At what share of Si replaced by Ge does SiC (wurtzite) reach an electronic permittivity of 7.60, within 0.04? I addressed this with a series of PBEsol calculations in VASP 6.6.1. Calculations can be carried out only at the following settings: 0, 16.7, 50, 83.3 and 100 %.

The initial calculation at 0 % resulted in 7.16. My first run, at an end of the range of settings, fell short of the target. With every remaining setting on one side of it, I continued with 50 % and obtained 7.62.

This lies within the tolerance around the target of 7.60, so I ended the search after two runs. Between the computed settings, 7.60 would be reached exactly at approximately 47.8 %.